The target is a density of 16.69 g/cm³, within 0.50 g/cm³, and the candidates are 15 crystals of three elements. Calculations with LDA in VASP are run for one of them at a time. Each candidate's mean atomic mass is known in advance. Here they are.

```
candidate  structure  mean atomic mass (u)
Pt6SiGe2       P-62m                   149
Be6Te5Se          Cm                    64
ZrSeS           P3m1                    67
Al2AsN        Pmn2_1                    36
Al2Cu3Ag3       Pmm2                    71
LaCuO2          R-3m                    59
HfNbN2         P-3m1                    75
SnSiO4         I-4m2                    35
TiMoN2      P6_3/mmc                    43
TaW5N6          C2/m                    99
Ga3InN4           Cm                    48
MnFeNi6       P4/mmm                    58
ZnIn2Te4         I-4                   115
Rh3OsB8         Amm2                    49
ScVSi2        Pmn2_1                    38
```

We are guided by earlier results for crystals of three elements, in which those with a higher mean atomic mass mostly show a higher density.

We start with Al2AsN, which gives 3.96 g/cm³.

Since the value is too low, we pick a candidate with a higher mean atomic mass. That is Pt6SiGe2, at 149 u, which yields 16.86 g/cm³.

The search is complete after two runs, since this crystal meets the requirement.